Which of 11 crystals of space group I-42d has a mean nearest-neighbour distance of 2.7047 Å, within 0.0400 Å? To find out, the mean nearest-neighbour distance was calculated for one candidate after another with PET-OMat-S in UPET 0.3.1. The mean atomic mass was already available for all the candidates and is listed below.

<table>
<tr><th>candidate</th><th>mean atomic mass (u)</th></tr>
<tr><td>InBN2</td><td>38.41</td></tr>
<tr><td>MgCN2</td><td>16.08</td></tr>
<tr><td>Zr2HfN4</td><td>59.57</td></tr>
<tr><td>AlInP2</td><td>50.94</td></tr>
<tr><td>GaAlAs2</td><td>61.64</td></tr>
<tr><td>ScCuSe2</td><td>66.61</td></tr>
<tr><td>Tl2GeTe</td><td>152.25</td></tr>
<tr><td>Mg2SiO4</td><td>20.10</td></tr>
<tr><td>GaAuTe2</td><td>130.47</td></tr>
<tr><td>LiInTe2</td><td>94.24</td></tr>
<tr><td>CdPbP2</td><td>95.39</td></tr>
</table>

For crystals of space group I-42d, earlier results suggest that a higher mean atomic mass usually goes with a larger mean nearest-neighbour distance. This trend helped to decide which candidate to try next.

1. I began with MgCN2, which gives 1.4388 Å.
2. As this is too low, a crystal with a higher mean atomic mass was needed, and Tl2GeTe, at 152.25 u, gives 2.8121 Å.
3. Based on a straight line through the last two results, the mean atomic mass needed is about 141.60 u. The closest remaining candidate is GaAuTe2 (130.47 u), giving 2.7156 Å.

This lies close enough to the target of 2.7047 Å, so the search ended with this crystal after three runs.